## Search among crystals of two elements for a target degree of spin polarisation near the Fermi level

The aim was to find which of 9 crystals of two elements had a degree of spin polarisation near the Fermi level of 61.28 %, within 2.00 %. The degree of spin polarisation near the Fermi level was calculated for one candidate at a time with TM in VASP.

The mean nearest-neighbour distance of each candidate was known from earlier calculations and is listed below.

| candidate | structure | mean nearest-neighbour distance (Å) |
|---|---|---|
| MnTe | zinc blende | 2.72 |
| MnCd2 | P4/mmm | 2.76 |
| FeCo | CsCl type | 2.44 |
| Ni3Pt | Cu3Au type | 2.55 |
| MnSn2 | P4/mmm | 2.76 |
| CoCu | CsCl type | 2.42 |
| Fe2Si | P-3m1 | 2.36 |
| MnAl | CsCl type | 2.53 |
| CoNi | CsCl type | 2.40 |

Candidates were chosen using a trend seen in earlier results for crystals of two elements, where a larger mean nearest-neighbour distance mostly came with a lower degree of spin polarisation near the Fermi level. The search began with FeCo, whose degree of spin polarisation near the Fermi level came out as 55.48 %. The result was below the target, and the next candidate was chosen with a smaller mean nearest-neighbour distance. This was CoNi (2.40 Å), which gave 77.57 %. A straight line through the last two results put the target at a mean nearest-neighbour distance of about 2.43 Å. Of the crystals left, CoCu came nearest (2.42 Å), and it gave 61.47 %. This crystal satisfied the target within the tolerance, and no further candidates were checked.